Question: at which biaxial strain in the (001) plane does the volume per atom of PbTiO3 (P4mm) reach 12.879 Å³, within 0.020 Å³? Calculations with PBEsol in Quantum ESPRESSO 7.5 are used to find out. Calculations are limited to -3, -2, -1 and 0 %.

First run at 0 %: 12.703 Å³. With the first run at the end of the range and the result too low, the search can only go one way. -1 % comes next and gives 12.888 Å³.

Target reached, and the search ends after two runs. Between the runs, the exact value of 12.879 Å³ would be hit at roughly -0.95 %.